**Selecting from point defects in crystals that contain arsenic by change in volume per atom**

Among 11 point defects in crystals that contain arsenic, we looked for a change in volume per atom of 0.65 %, within 0.10 %. The change in volume per atom was computed with PBE in VASP for one candidate at a time. Earlier calculations provide the distance to the site's neighbours for all candidates. The table lists them.

| candidate | crystal structure | defect | mean distance to neighbours (Å) |
|---|---|---|---|
| Ga2AsN | P3m1 | 11.1% C | 2.0698 |
| In4AsP3 | Amm2 | Sb-doped, cell of 32 atoms | 2.7823 |
| Al2In3SbAs4 | R3m | Si-doped, cell of 30 atoms | 2.5381 |
| NbAsP | C2/m | 8.33% W | 2.6566 |
| Cu2AuAsS4 | P-42m | Mg-doped, cell of 32 atoms | 2.4374 |
| InAs | zinc blende | Te-doped, cell of 32 atoms | 2.9383 |
| Ga2InSb2As | P3m1 | Se-doped, cell of 24 atoms | 2.7431 |
| Al3Ga3SbAs5 | P3m1 | 11.1% Ge | 2.6072 |
| Ga2SbAs | P-4m2 | Zn-doped, cell of 32 atoms | 2.5614 |
| Ga4InAs5 | R3m | Zn-doped, cell of 30 atoms | 2.4855 |
| Ga6SbAs2P3 | P3m1 | 16.7% Fe | 2.3912 |

The choice of candidates followed a trend from earlier results for point defects in crystals that contain arsenic. In these, the distance to the site's neighbours and the change in volume per atom mostly rise together. The first calculation, for Te-doped InAs, gives 2.61 %. The value is too high. The next candidate, Al3Ga3SbAs5 with 11.1% Ge, has a smaller distance to the site's neighbours of 2.6072 Å and gives 0.61 %. The result is within the tolerance, so the search ends with this crystal after two runs.